For 11 crystals with the cubic Laves structure, the aim was to find one with a longitudinal speed of sound of 6.306 km/s, within 0.100 km/s. The longitudinal speed of sound was obtained one candidate at a time, with MACE-MPA-0 in MACE.

For each candidate the mean nearest-neighbour distance was known beforehand from earlier calculations, as shown in the following table.

| candidate | mean nearest-neighbour distance (Å) |
|---|---|
| ScAl2 | 2.84 |
| YAl2 | 2.95 |
| KBi2 | 3.59 |
| TiZn2 | 2.67 |
| Co2Mo | 2.47 |
| TiNi2 | 2.51 |
| TiMo2 | 2.76 |
| ZrCr2 | 2.68 |
| YZn2 | 2.88 |
| KAs2 | 3.12 |
| KSb2 | 3.44 |

Earlier results for crystals with the cubic Laves structure show that those with a larger mean nearest-neighbour distance mostly have a lower longitudinal speed of sound, and this was used to guide the choice of candidates. The first candidate taken was TiZn2, and its longitudinal speed of sound came out as 5.577 km/s. To bring the result up, TiNi2 was taken next, as its mean nearest-neighbour distance of 2.51 Å is smaller. It gave 6.282 km/s. This crystal is therefore the one that was looked for, and the search was ended there.